For Sc3InN4 (Pm-3m), we searched for the pressure at which the maximum zone-centre phonon frequency without LO shift equals 610.58 cm⁻¹ to within 3.00 cm⁻¹, using r2SCAN as implemented in the unnamed code. The setting can take only the values 0, 5, 10, 15 and 20 GPa, and no other values were available for the calculations.

A first run at 0 GPa gives 546.39 cm⁻¹.

Because the first run was made at an extreme setting and its value came out too low, the search can move in one direction only. With 5 GPa, the result is 563.71 cm⁻¹.

Fitting a straight line to the last two points gives an estimate of about 18.5 GPa. The next run is at the nearest available setting, 20 GPa, and gives 611.43 cm⁻¹.

This is within the tolerance, so the search is complete.